# Finding the uniaxial strain along x that gives Ru (hcp) a chosen shortest interatomic distance

At what uniaxial strain along x does the shortest interatomic distance of Ru (hcp) reach 2.647 Å, to within 0.001 Å? We answer this with PBE calculations in the unnamed code. Since calculations could be done at -2.5, 0, +5.47 and +5.75 % only, the question must be answered among these values.

We begin at 0 % and obtain 2.661 Å. -2.5 % is the next choice: the value is too high, and stretching a crystal usually moves its atoms apart. It yields 2.646 Å. This lies within the tolerance, so 2.647 Å counts as reached after two runs in total.